The question was at which pressure the density of Ta4Co6CuRh (Cm) comes to 13.27 g/cm³, within 0.01 g/cm³. I answered it by calculations with SevenNet-l3i5 in SevenNet 0.13.0. Only the settings 0, 1.5, 3 and 4.5 GPa can be run, and no values in between.

The calculation at 0 GPa, the first of the series, gave 13.03 g/cm³. It is known that pressure raises the density. As the value was too low, the next run used 1.5 GPa, and the result was 13.11 g/cm³. A linear estimate from the last two runs places the target at about 4.5 GPa. I ran the nearest available setting, 4.5 GPa, and obtained 13.27 g/cm³. With this result the target is met within the tolerance, after three runs.